**A search among crystals of space group P-4m2 for a prescribed effective electron mass**

From a pool of 10 crystals of space group P-4m2, one candidate at a time is calculated with r2SCAN in GPAW 26.7.0, with the goal of finding an effective electron mass of 0.44 mₑ to within 0.01 mₑ. The table below gives the minimum direct gap of each candidate, taken from previous calculations.

| candidate | minimum direct gap (eV) |
|---|---|
| RbMgScN2 | 2.59 |
| GaAlSb2 | 0.92 |
| AlInAs2 | 1.20 |
| CsKMgTe2 | 2.01 |
| CsKMgSe2 | 2.27 |
| YGaP2 | 0.75 |
| ZnBeS2 | 3.63 |
| CsKMgS2 | 2.73 |
| RbCaScN2 | 1.48 |
| LiGa3As2Se2 | 1.22 |

Earlier results for crystals of space group P-4m2 indicate that those with a larger minimum direct gap mostly also have a larger effective electron mass, and this trend guides the choice of candidates.

For the first candidate, AlInAs2, the calculated effective electron mass is 0.09 mₑ. As this falls short of the target, a crystal with a larger minimum direct gap is chosen next: CsKMgS2, with 2.73 eV, which gives 0.44 mₑ. The result agrees with 0.44 mₑ within the tolerance, so this crystal is the one sought.